## Finding a wanted maximum zone-centre phonon frequency without LO shift among crystals of space group P4mm that contain carbon

The task is to find which of 10 crystals of space group P4mm that contain carbon has a maximum zone-centre phonon frequency without LO shift of 566.4 cm⁻¹, within 3.0 cm⁻¹. The maximum zone-centre phonon frequency without LO shift is calculated for one candidate at a time, with PET-OMAD-S in UPET.

Earlier calculations supply the mean nearest-neighbour distance. The table gives it for every candidate.

\begin{tabular}{lr}
\hline
candidate & mean nearest-neighbour distance (Å) \\
\hline
RbTi2PC & 2.35 \\
Zr2Nb2CN3 & 2.19 \\
Hf2Nb2CN3 & 2.17 \\
CsTi2PC & 2.38 \\
NaTi2PC & 2.24 \\
Hf3WCN3 & 2.18 \\
Ti2Nb2CN3 & 2.11 \\
Hf3TiC2N2 & 2.18 \\
Hf3SiCN3 & 2.15 \\
Ca2LaPC & 2.48 \\
\hline
\end{tabular}

The candidates are crystals of space group P4mm that contain carbon. For such crystals of space group P4mm that contain carbon, earlier results link a larger mean nearest-neighbour distance with a lower maximum zone-centre phonon frequency without LO shift in most cases. The choice relies on this link.

First candidate: Ca2LaPC. The calculation gives 483.3 cm⁻¹. The result is below the target. So a crystal with a smaller mean nearest-neighbour distance comes next: RbTi2PC, at 2.35 Å. It yields 564.4 cm⁻¹. This is the crystal sought. The search is complete.